Which of the crystals of space group P4/mmm had the wanted effective electron mass

To find which of 10 crystals of space group P4/mmm reached an effective electron mass of 0.38 mₑ, within 0.02 mₑ, candidates were calculated singly with PBEsol in VASP 6.6.1. Earlier calculations had already given the band gap of each candidate, as listed below.

```
candidate    band gap (eV)
Cs4TiSnCl12           2.32
Ba2SrZr3O9            3.15
BaSr2Sn3O9            1.10
KZr2BiO6              2.04
Ca2SeS                2.00
Li4BN2Cl              2.44
KHf2BiO6              2.17
Sr3Hf2TiO9            1.84
KTi2BiO6              1.85
K3TaNb2O9             1.54
```

Among crystals of space group P4/mmm, a larger band gap had mostly gone together with a larger effective electron mass in earlier results. The search made use of this. The calculation for KHf2BiO6, the first candidate, gave 0.44 mₑ. Since the value was above the target, KZr2BiO6 was tried next, with a smaller band gap of 2.04 eV. The result was 0.43 mₑ. A linear estimate from the last two results pointed to a band gap of roughly 1.39 eV. The closest candidate left was K3TaNb2O9 (1.54 eV), which gave 0.39 mₑ. This was the crystal in question, since its value lay within the tolerance of the target.